Calculations with GFN1-xTB in tblite 0.8.0 were used to find the biaxial strain in the (001) plane at which Si3Ge3SnC (Cm) has a mean nearest-neighbour distance of 2.1717 Å, within 0.0006 Å. The calculations are limited to -2.25, -1.5, -0.75 and 0 %.

The initial run at -1.5 % resulted in 2.1637 Å. So far the result is too low. It is known that stretching a crystal usually moves its atoms apart. The search therefore moves to 0 %. There the value is 2.1715 Å. This lies within the tolerance of the target value. No further runs are needed.